## Which of the crystals of space group Pm has the wanted Young's modulus

Among 10 crystals of space group Pm, I looked for one with a Young's modulus of 59 GPa, within 8 GPa. I calculated the Young's modulus with PET-OMat-S in UPET, one candidate at a time. From earlier calculations I already have the mean nearest-neighbour distance of every candidate. They are listed here:

```
candidate      mean nearest-neighbour distance (Å)
TaW4Mo3                                      2.616
Mn3ZnSe3S                                    2.471
Ag3Au2PdSn2                                  2.923
Cu3Ag7Pd2Sn4                                 2.803
PdPtSi2                                      2.440
Ti3Ni4Si                                     2.436
Hf2SiGeO8                                    1.917
ZrHfNi2Si4                                   2.464
NiCu2Ag2PdSn2                                2.705
Sc2Ga3InN6                                   2.161
```

In my earlier results for crystals of space group Pm, those with a larger mean nearest-neighbour distance mostly have a lower Young's modulus. I used this to guide the choice, but only within crystals of space group Pm. I calculated PdPtSi2 first. The result was 170 GPa. The value lies above the target, so I went on to Cu3Ag7Pd2Sn4, whose mean nearest-neighbour distance is larger (2.803 Å). It gave 57 GPa. That matches the target of 59 GPa within the tolerance, which makes this crystal the one sought. The search took two runs.